Search over share of Sc replaced by Al for a target lattice parameter c of Sc5InN6 (C2/m)

Using SIESTA with vdW-DF-cx, we change the share of Sc replaced by Al for Sc5InN6 (C2/m) until its lattice parameter c lies within 0.02 Å of 5.54 Å. You can run the calculation at 0, 20, 60, 80 and 100 %, but at no other setting.

We start at 20 % and obtain 5.47 Å. That is too low, and one run does not show which way to go, so a second run follows at 60 %: 5.35 Å.

The last step went the wrong way, so the next run is on the other side, at 0 %: 5.53 Å. That meets the target 5.54 Å within the tolerance. Search complete after three runs.